## Screening crystals that contain hafnium by volume per atom

The target is a volume per atom of 14.340 Å³, with a tolerance of 0.200 Å³, among 12 crystals that contain hafnium. Each candidate is calculated separately with SevenNet-0 in SevenNet 0.13.0. Every candidate has a known mean atomic mass, shown in the following table.

```json
[
  {"candidate": "HfRuPb2O6", "structure": "I4mm", "mean atomic mass (u)": 79},
  {"candidate": "ZrHf2SiO8", "structure": "I-4m2", "mean atomic mass (u)": 50},
  {"candidate": "BaSrHfNbO6", "structure": "F-43m", "mean atomic mass (u)": 59},
  {"candidate": "Hf2NO", "structure": "R-3m", "mean atomic mass (u)": 97},
  {"candidate": "BaHfSnPbO6", "structure": "I-4", "mean atomic mass (u)": 74},
  {"candidate": "SrHfRu6Si4", "structure": "P6/mmm", "mean atomic mass (u)": 82},
  {"candidate": "Sr2HfTiO6", "structure": "P4/mcc", "mean atomic mass (u)": 50},
  {"candidate": "Hf3Co2Si3", "structure": "Cmcm", "mean atomic mass (u)": 92},
  {"candidate": "HfNbN2", "structure": "P-3m1", "mean atomic mass (u)": 75},
  {"candidate": "Hf9Ta3In10", "structure": "C2/m", "mean atomic mass (u)": 150},
  {"candidate": "Hf3NbO8", "structure": "P-4m2", "mean atomic mass (u)": 63},
  {"candidate": "ZrHfSiO6", "structure": "P3m1", "mean atomic mass (u)": 44}
]
```

For crystals that contain hafnium, earlier results link a higher mean atomic mass to a larger volume per atom in most cases. This is used to pick the next candidate.

For Sr2HfTiO6, the first candidate, the result is 13.112 Å³.

Too low. The next candidate is Hf3NbO8, whose mean atomic mass is higher at 63 u, and it gives 11.210 Å³.

The value for Hf3NbO8 went away from the target despite its mean atomic mass, so that property alone does not settle it. The search goes on from here. To bring the value up, the next candidate has a higher mean atomic mass: Hf3Co2Si3 (92 u). The result is 15.232 Å³.

Drawing a straight line through the last two results gives a mean atomic mass of roughly 86 u. The closest remaining match is SrHfRu6Si4 at 82 u, with a result of 16.137 Å³.

Against the rule of thumb, SrHfRu6Si4 took the value further from the target. Clearly the mean atomic mass does not decide everything, and the search continues. To bring the value down, the next candidate has a lower mean atomic mass: BaHfSnPbO6 (74 u). The result is 14.399 Å³.

This is close enough to 14.340 Å³, and the search ends here after five runs.